The target is a density of 5.462 g/cm³ for InAlN2 (P3m1), with a tolerance of 0.007 g/cm³. The setting varied is the biaxial strain in the (0001) plane. Each run uses CHGNet 0.3.0+D3(BJ) in the chgnet package. Only the settings -0.8, 0, +0.8 and +1.6 % were available for the runs.

We begin at 0 %. The result is 5.425 g/cm³.

The value obtained so far is too low. Since stretching a crystal usually lowers its density, the search moves to -0.8 %. This run gives 5.464 g/cm³. The result is within the tolerance. No further runs are needed.